## Choice of the share of O replaced by S for a prescribed volume per atom of Zr2HfTiO8 (C222)

We determine the share of O replaced by S at which the volume per atom of Zr2HfTiO8 (C222) reaches 23.0 Å³ within 0.4 Å³, using rMS-RPBEl calculations in VASP 6.6.1. Calculations are available only at the following settings: 0, 25, 50, 75 and 100 %.

At 25 %, the initial calculation yields 17.1 Å³.

Since the value is too low and its dependence on the setting is unknown, a second point at 75 % is calculated: 23.0 Å³. This meets the target of 23.0 Å³ within tolerance, and the search stops.